## Searching crystals of space group R3m for a target volume per atom

The aim was to identify which of 11 crystals of space group R3m had a volume per atom of 22.5 Å³ within 0.7 Å³. Candidates were calculated one after the other with MACE-MPA-0 in MACE 0.3.16. The table below gives the known mean atomic mass of each candidate.

<table>
<tr><th>candidate</th><th>mean atomic mass (u)</th></tr>
<tr><td>ZrTiPb2O6</td><td>64.95</td></tr>
<tr><td>In5B2Sb7</td><td>103.43</td></tr>
<tr><td>Zn4CdO5</td><td>45.39</td></tr>
<tr><td>Ti2NbVN4</td><td>36.95</td></tr>
<tr><td>KNbSe3</td><td>73.78</td></tr>
<tr><td>InBSbP</td><td>69.59</td></tr>
<tr><td>TiCrCN</td><td>31.47</td></tr>
<tr><td>HfSi6C7</td><td>30.79</td></tr>
<tr><td>GaInAs2</td><td>83.60</td></tr>
<tr><td>GaIn6P7</td><td>69.68</td></tr>
<tr><td>ZrHfCO</td><td>74.43</td></tr>
</table>

Previous results on crystals of space group R3m showed the mean atomic mass and the volume per atom mostly rising together, those with a higher mean atomic mass having a larger volume per atom. This guided the search. For Ti2NbVN4, calculated first, the volume per atom came out as 9.7 Å³. This result was too low, so a crystal with a higher mean atomic mass was taken next: KNbSe3, with 73.78 u, gave 28.2 Å³. A linear estimate from the last two results indicated a mean atomic mass of about 62.43 u. The nearest remaining candidate, ZrTiPb2O6 (64.95 u), yielded 14.1 Å³. A straight line through the last two results placed the target at a mean atomic mass of about 70.21 u. Of the remaining candidates, GaIn6P7 came closest, with 69.68 u, and gave 25.9 Å³. The last two results, joined by a straight line, pointed to a mean atomic mass of about 68.32 u. Among those left, InBSbP was closest at 69.59 u, and it gave 22.3 Å³. This crystal was therefore identified as the one sought, and the search ended after five runs.